This search looks for a minimum direct gap of 3.2 eV, within 0.1 eV, among 9 crystals that contain sulfur. Each candidate is calculated in turn, using PBEsol in VASP.

For each candidate, the formation energy is known from earlier calculations. The table shows these values.

```
candidate,structure,formation energy (eV/atom)
CdPbTeS,P3m1,-0.306
Pb2SO5,C2/m,-1.482
Na3NbS4,P-43m,-1.043
Sn4TeSe4S3,P3m1,-0.332
Rb2PbSeSO6,R-3m,-1.477
MgZn7S8,Pm,-0.882
YAgSO,R3m,-1.773
BaAg2S2,I4/mmm,-0.902
Zn5Te2SeS2,R3m,-0.559
```

For crystals that contain sulfur, earlier results link the two properties. Those with a higher formation energy mostly have a smaller minimum direct gap. The next candidate is chosen on this basis.

1. First we calculate Na3NbS4. The minimum direct gap is 3.0 eV.
2. Too low. We pick a candidate with a lower formation energy, Rb2PbSeSO6 (-1.477 eV/atom). The result is 3.2 eV.

This crystal is the match. The search took two runs.